I want to find the biaxial strain in the (001) plane at which CoNi2Pt3 (C2/m) has a strain normal to the plane of 2.1 %, within 0.2 %. For this, I run EAM calculations in LAMMPS 22 Jul 2025. The set of settings I can compute is fixed to -1.5, -0.75, +0.75 and +1.5 %, and no other setting can be checked.

At +0.75 %, the first calculation yields −1.0 %.

The last run left the value too low. Given that a crystal that is stretched in a plane usually gets thinner across it, the next setting should be −1.5 %. With it I get 2.0 %.

That meets the target of 2.1 % within the tolerance, and the search ends after two runs.